At which biaxial strain in the (11-20) plane does the mean nearest-neighbour distance of MnTe (NiAs type) reach 2.791 Å, within 0.001 Å? This question is answered by calculations with PBEsol in VASP. Each run must use one of the following settings: 0, +0.5, +1 and +1.5 %.

Starting at 0 %, the value comes out as 2.781 Å.
The value obtained so far is too low. Since stretching a crystal usually moves its atoms apart, the next run uses +0.5 %, which gives 2.785 Å.
The direction is correct, yet the step was too small. We proceed to +1 % and obtain 2.788 Å.
A linear estimate from the last two runs places the target near +1.50 %. We therefore run at +1.5 %, the closest setting available, and obtain 2.791 Å.
This agrees with the target of 2.791 Å within the tolerance, which concludes the search after four runs.